We want to find, among 10 films with (11-20) faces, a crystal with an electron affinity of 3.609 eV, allowing 0.040 eV either way. The electron affinity is calculated one candidate after another with PBE in PySCF. The calculations were done on structures relaxed beforehand with a separate method, PBEsol.

The band gap of every candidate is already known from earlier calculations, and the values are collected in the following table.

| candidate | crystal structure | film | band gap (eV) |
|---|---|---|---|
| K2BrCl(11-20) | R-3m | 4.5 Å | 4.32 |
| TlBiS2(11-20) | R-3m | 8.2 Å | 1.44 |
| SnPbTeS(11-20) | R3m | 8.6 Å | 0.82 |
| GeSnPCl(11-20) | R3m | 5.9 Å | 0.36 |
| TaGe2Sb(11-20) | R3m | 3.7 Å | 0.50 |
| BiSbTe(11-20) | P3m1 | 6.6 Å | 0.32 |
| GeTe(11-20) | R3m | 10.4 Å | 0.52 |
| AlIn4AsP4(11-20) | R3m | 4.1 Å | 1.86 |
| Cd2PCl(11-20) | P3m1 | 4.3 Å | 2.07 |
| CdHgS2(11-20) | – | 8 Å, S at the surface | 1.47 |

Earlier results for films with (11-20) faces show that band gap and electron affinity mostly move in opposite directions, so that a larger band gap tends to go with a smaller value of electron affinity. We use this to guide the choice among the candidates.

First we calculate GeSnPCl(11-20) and obtain an electron affinity of 4.413 eV. Since the result is too high, we choose CdHgS2(11-20), whose band gap of 1.47 eV is larger. The calculation gives 4.335 eV. We are above the target and therefore move to a larger band gap. For Cd2PCl(11-20), at 2.07 eV, we find 3.621 eV. This is the crystal we were looking for, and it took three runs to find it.